Among 10 crystals that contain chlorine, we look for a density of 5.59 g/cm³, within 0.20 g/cm³, and run PBE in VASP 6.6.1 on one candidate at a time. The table lists the mean atomic mass of each candidate, which is already known.

\begin{tabular}{lr}
\hline
candidate & mean atomic mass (u) \\
\hline
WCl4F2 (Imm2) & 51.9 \\
KCl (P4/mmm) & 37.3 \\
AgCl (Cmcm) & 71.7 \\
Mn2PdCl (P4/mmm) & 62.9 \\
In3Cl (Cu3Au type) & 95.0 \\
Si2Cl (R-3m) & 30.5 \\
CaAlBrCl3 (P3m1) & 42.2 \\
Mg2NCl (R-3m) & 24.5 \\
Fe3Cl (I4/mmm) & 50.7 \\
AgCl (NiAs type) & 71.7 \\
\hline
\end{tabular}

Earlier results for crystals that contain chlorine show that those with a higher mean atomic mass mostly have a higher density. This guides the choice of candidates.

1. We begin with KCl, which gives 2.19 g/cm³.
2. Too low. The next candidate, AgCl (NiAs type), has a higher mean atomic mass (71.7 u) and yields 5.36 g/cm³.
3. The value falls short, so we move to In3Cl, with a higher mean atomic mass of 95.0 u. It returns 5.55 g/cm³.

The search therefore ends with this crystal after three runs.